Calculations with HSE12 in the unnamed plane-wave code were made, one candidate at a time, to find which of 8 crystals that contain silver reached a volume per atom of 16.10 Å³, within 0.60 Å³.

The table below gives the mean atomic mass of every candidate, which was known beforehand.

```
candidate	structure	mean atomic mass (u)
TiCu4Ag	F-43m	68.3
CuAgHgSiTe4	I-4	113.8
Ag5Sn	R32	109.7
AgPt	P4/nmm	151.5
TiAlAg2	P4/mmm	72.6
Ag2HgSiTe4	I-42m	119.4
Cd2Ag3BiO6	C2/m	71.1
CuAgHgSnSe4	I-4	100.8
```

In selecting candidates, I relied on the trend found earlier for crystals that contain silver: those with a higher mean atomic mass mostly showed a larger volume per atom. The search began with TiCu4Ag, which gave 13.46 Å³. The value fell short of the target, and TiAlAg2, whose mean atomic mass of 72.6 u was higher, was calculated next. It gave 16.85 Å³. This was too high, so a crystal with a lower mean atomic mass was tried next: Cd2Ag3BiO6, with a mean atomic mass of 71.1 u. It gave 15.65 Å³. This crystal met the target within the tolerance, which concluded the search after three runs.